To find a crystal among 14 crystals of space group Pm with a density of 7.00 g/cm³, within 0.10 g/cm³, the candidates were calculated one by one with r2SCAN+rVV10, using the unnamed code. For all candidates, the mean atomic mass had already been established. It is listed below.

```
candidate      mean atomic mass (u)
Ge4TeSeO2                      66.1
Ge3PbSe4                       92.6
GeSnTeSe                       99.5
NiRuSiGe                       65.1
MoSnSeS3                       65.0
ReMo3O12                       41.6
Co3Mo3Si2GeSn                  71.2
SiGe4Sn2Pb                     95.4
Sb4Te2Se3S                    101.1
CrMoSO5                        32.5
In4Ag3Sb                      113.1
Ge4SeS3                        58.2
Bi3SbTe3Se3                   136.8
GePb3Se4                      126.3
```

Among crystals of space group Pm, earlier results had shown that a higher mean atomic mass was mostly accompanied by a higher density. I used this to choose the next candidate. The search began with Bi3SbTe3Se3, which gave 7.23 g/cm³. The value exceeded the target, and GePb3Se4, whose mean atomic mass of 126.3 u was lower, was calculated next. It gave 7.01 g/cm³. This crystal met the target within the tolerance, which concluded the search after two runs.